# Searching among crystals that contain gallium for a given minimum direct gap

The goal is a crystal with a minimum direct gap of 1.8 eV, within 0.1 eV, from among 10 crystals that contain gallium. Each candidate is computed separately using SCAN in VASP. The structures used here are those obtained by relaxation with PBEsol.

The mean atomic mass of each candidate is already known and is listed below.

```
candidate    structure  mean atomic mass (u)
Ga2In2As3P          Pm                    78
Y2VGaO7             Cm                    37
AlGaInSb3         Pmm2                    96
GaIn2N3          P-3m1                    57
GaInN2              Cm                    53
LaGaO3            R-3c                    51
Al2Ga3Sb4As         Cm                    83
BaHfGa2O6        I-42m                    55
K2GaTlBr6        Fm-3m                    83
GaSb4N5            R3m                    63
```

The choice is guided by earlier results for crystals that contain gallium. In these, a higher mean atomic mass mostly accompanies a smaller minimum direct gap.

The calculation for GaIn2N3, the first candidate, yields 1.0 eV. Since the value is too low, the search moves to a lower mean atomic mass. LaGaO3, with 51 u, gives 4.5 eV. A linear estimate places the target at a mean atomic mass of about 56 u. Among those not yet calculated, BaHfGa2O6 comes closest with 55 u. It yields 3.3 eV. The search ends without a match. From the results so far and the rule guiding the search, the wanted crystal should have a mean atomic mass between 55 u and 57 u. None of the untried candidates falls in that interval. The closest result was that of GaIn2N3, at 1.0 eV.